Which of 16 crystals that contain lead has a longitudinal speed of sound of 3.019 km/s, to within 0.090 km/s? To answer this, the longitudinal speed of sound is calculated with PET-MAD-S 1.6 in UPET for one candidate at a time. Each candidate is listed below with its mean atomic mass, which does not need to be calculated.

```
candidate     structure  mean atomic mass (u)
MgCu2PbTe4          I-4                108.62
Cu2HgPbS4         I-42m                 82.89
Zn3Hg2PbSe6          Cm                106.53
Cs2CdPbCl6        Fm-3m                 79.81
GeSn5Pb4           Imm2                149.50
GeSnPb2            P3m1                151.44
SnPbTeS            C2/m                121.39
Sc3PbC            Pm-3m                 70.82
Cs2CdPbH6         Fm-3m                 59.15
TaSi2Ge2PbC2         P2                 76.70
Ge3Pb            P6_3mc                106.27
Pb5Se4S            Immm                138.39
PtPb4              Ccce                204.78
Cd2SnPbP4           I-4                 84.33
In3Ag3PbSb           Pm                124.63
HgPbBi2            P3m1                206.44
```

In earlier results for crystals that contain lead, the mean atomic mass and the longitudinal speed of sound mostly move in opposite directions, those with a higher mean atomic mass having a lower longitudinal speed of sound. This serves as a guide to the choice.

The first calculation, for Cs2CdPbCl6, gives a longitudinal speed of sound of 3.309 km/s. This result is too high, so a crystal with a higher mean atomic mass is taken next: Cd2SnPbP4, with a mean atomic mass of 84.33 u. It gives 4.166 km/s. For Cd2SnPbP4, the value departs from the target rather than approaching it. This shows that the mean atomic mass is not all that matters, and further candidates are considered. Since the value exceeds the target, the next candidate should have a higher mean atomic mass. The choice falls on GeSn5Pb4 (149.50 u), which gives 2.983 km/s. This identifies the crystal sought, and the search concludes after three runs.